The hunt through films that contain nickel for a given maximum atomic spin moment

The search covers 11 films that contain nickel, looking for one with a maximum atomic spin moment of 1.9 μB, within 0.1 μB. Each candidate is calculated separately with PBEsol in FLEUR. Each candidate's density of states near the Fermi level has been calculated before. The values are as follows.

| candidate | crystal structure | film | DOS within 0.2 eV of the Fermi level (states/eV per atom) |
|---|---|---|---|
| CoNiRu2(110) | Pmmm | 4.2 Å | 1.302 |
| Ni2Pd(100) | Immm | 6.5 Å | 1.795 |
| Ni3Pt(111) | Cu3Au type | 8.3 Å | 1.636 |
| CoNi(10-10) | R-3m | 4.2 Å | 1.388 |
| Co3Ni(110) | P4/mmm | 6.9 Å | 1.196 |
| Co2Ni(0001) | CdI2 type | 6.0 Å | 1.363 |
| Fe3Ni2(0001) | R-3m | 12.1 Å | 1.243 |
| ZnFeNi2(110) | Pmmm | 8.1 Å | 0.715 |
| Fe2Ni3(001) | – | 9 Å, Fe at the surface | 1.278 |
| Ni6AuPd(110) | – | 8 Å, Au at the surface | 1.640 |
| Fe3NiB4(001) | – | 8 Å, Ni at the surface | 0.681 |

Earlier results for films that contain nickel show that those with a higher density of states near the Fermi level mostly have a smaller maximum atomic spin moment. This guides the choice of the next candidate.

1. The first candidate is ZnFeNi2(110), with a maximum atomic spin moment of 2.8 μB.
2. The result is too high. Aiming lower, we pick a candidate with a higher density of states near the Fermi level, namely Co3Ni(110) with 1.196 states/eV per atom, and obtain 1.9 μB.

This crystal meets the target, and the search stops here.